Which of 8 crystals of space group I4/mcm has a formation energy of -0.9502 eV/atom, within 0.0700 eV/atom? Calculations with SevenNet-l3i5 in SevenNet answer this, one candidate at a time. The volume per atom of each candidate is already known from earlier calculations and is listed in the following table.

```
candidate	volume per atom (Å³)
KAuF4	18.4
SrRuO3	12.6
Zr2Si	19.5
LiRuSn4	21.2
AlInO3	10.1
Al5Ru	16.8
CuBi2	24.5
Th2Tl	31.3
```

The candidates are chosen with a rule drawn from earlier results for crystals of space group I4/mcm, in which those with a larger volume per atom have mostly shown a higher formation energy. For the first candidate, CuBi2, the formation energy is found to be 0.1528 eV/atom. To bring the result down, a crystal with a smaller volume per atom is chosen, namely KAuF4 at 18.4 Å³, and it yields -1.8281 eV/atom. A linear estimate through the last two points gives a volume per atom of about 21.1 Å³ for the target. The remaining candidate closest to this is LiRuSn4, with 21.2 Å³, and the calculation gives -0.2534 eV/atom. Joining the last two results by a straight line suggests a volume per atom of about 20.0 Å³ for the target. Among the crystals not yet calculated, Zr2Si, with 19.5 Å³, lies nearest, and its result is -0.7730 eV/atom. With the value of -0.7730 eV/atom for Zr2Si as the nearest result, the search has reached its end. What has been computed so far, read together with the rule that shaped the search, requires a volume per atom between 18.4 Å³ and 19.5 Å³. Among the candidates still untried, none has a volume per atom in that range.